I searched for the share of As replaced by Sb at which the calculated mean nearest-neighbour distance of In4As3P (P-43m) equals 2.600 Å within 0.004 Å. All runs used PET-OMat-S+D3(BJ) in UPET 0.3.1. I could run the calculations only at the following settings: 0, 33.3, 66.7 and 100 %.

A first run at 100 % resulted in 2.691 Å. At the extreme setting used first, the result came out too high. This left settings on one side only, and the following run, at 33.3 %, gave 2.634 Å. Since the value moved toward the target but fell short, I went further, to 0 %, and obtained 2.601 Å. This falls within the tolerance, and the search was complete.

The runs described above are listed below in the order in which I carried them out.

| share replaced (%) | mean nearest-neighbour distance (Å) |
|---|---|
| 100 | 2.691 |
| 33.3 | 2.634 |
| 0 | 2.601 |